For Si4PbC5 (R3m), the question was which biaxial strain in the (0001) plane would bring the density to 5.46 g/cm³, within 0.02 g/cm³. Runs with PET-OMat-S in UPET were made to settle it. Calculations were limited to the settings -3.6, -2.4, -1.2 and 0 %.

Starting at -3.6 %, we found 5.62 g/cm³. The result so far was too high. Since stretching a crystal usually lowers its density, the next run used -1.2 %, which gave 5.39 g/cm³. Drawing a straight line through the last two results, we estimated the target at about -1.9 %. We ran at -2.4 %, the nearest available setting, and obtained 5.51 g/cm³. We found that the target of 5.46 g/cm³ fell between the results for -2.4 % and -1.2 %, which were adjacent settings. Neither was within the tolerance. The best available setting was therefore -2.4 %, with 5.51 g/cm³, and a straight line between the two results suggested about -1.9 %.